Reaching a set density in NbCr2 (cubic Laves) by changing the biaxial strain in the (111) plane

The question is at which biaxial strain in the (111) plane the density of NbCr2 (cubic Laves) reaches 7.84 g/cm³, within 0.01 g/cm³. We answer it with PET-OMat-S calculations in UPET 0.3.1. Only -2, -1, 0, +1 and +2 % are possible settings for a run here.

Starting from +2 %, we obtain 7.65 g/cm³. So far the result is too low. The physics helps here: stretching a crystal usually lowers its density. Following that, we run +1 % and obtain 7.72 g/cm³.

A straight line through the last two runs reaches the target at about -0.7 %. The nearest available setting is -1 %, and it gives 7.85 g/cm³. That is within the tolerance, so the search stops here.